# Band gap across crystals of four elements: a screening study

One candidate at a time, the band gap of 13 crystals of four elements is calculated with PBE in VASP until one lies within 0.050 eV of 1.158 eV.

Each candidate's formation energy, known from earlier calculations, appears in the following table.

```
candidate,formation energy (eV/atom)
La2NiSnO6 (P2_1/c),-2.383
Sc2InBN4 (Cm),-0.775
In6Sb3AsP2 (P31m),-0.125
In2CuSbS2 (I-4m2),-0.269
La3Ga2In3Tl (P-6),-0.512
Zn4CdSnO6 (Cm),-1.245
LiCe2ZnIn2 (P-6m2),-0.296
NiCuAg4Sb2 (Pmm2),0.089
Zn6TeCN2 (Pmn2_1),0.265
MgV2SnO8 (Amm2),-1.975
SrCaHf2O6 (Cmmm),-3.368
SiGeSn2O8 (Immm),-1.785
CaRuTeO2 (P4/mmm),-0.852
```

Among crystals of four elements, a higher formation energy has mostly gone with a smaller band gap in earlier results. The choice of candidates follows this trend. For CaRuTeO2, the first candidate, the band gap comes out as 0.000 eV. With the result too low, MgV2SnO8 is chosen for its lower formation energy of -1.975 eV/atom. It yields 0.867 eV. A straight line through the last two results puts the target at a formation energy of about -2.352 eV/atom. Of those left, La2NiSnO6 comes nearest (-2.383 eV/atom), and it gives 1.130 eV. This meets the target: La2NiSnO6 gives 1.130 eV, after three runs in all.